The task is to find the biaxial strain in the (001) plane that brings the in-plane stress of Sr3Ru2Br2O5 (I4/mmm) to -3.239 GPa within 0.500 GPa. To this end, calculations were performed with PBEsol in VASP 6.6.1. Only the settings -3, -1.5, +1.5 and +3 % are open to calculation in the present work.

The initial run was made at +1.5 % and produced 1.672 GPa. Because more stretching needs more tensile stress, a value that is too high indicates which side of the range to pursue. The run at -1.5 % was chosen on that basis and yields -1.724 GPa. A straight line through the last two runs reaches the target at about -2.8 %. The nearest available setting is -3 %, which gave -4.177 GPa. Between the neighbouring settings -3 % and -1.5 % the result passes the target of -3.239 GPa, yet neither setting lies within the tolerance. The nearest result is that of -3 %, namely -4.177 GPa. Interpolating linearly, the target would be reached at roughly -2.4 %.